## Finding the pressure that gives Co3IrMo4 (Pmm2) its target lattice parameter c

The question for Co3IrMo4 (Pmm2) is at which pressure its lattice parameter c reaches 4.614 Å, within 0.002 Å. We answer it with PBEsol calculations in VASP 6.6.1. For this study, runs are limited to 0, 2, 4 and 6 GPa, with nothing in between.

We start at 0 GPa and get 4.626 Å.

So far the result is too high. We know that pressure usually shortens the lattice parameters, so that points to 2 GPa as the next setting. It gives 4.615 Å. That is inside the tolerance, so the search stops here after two runs.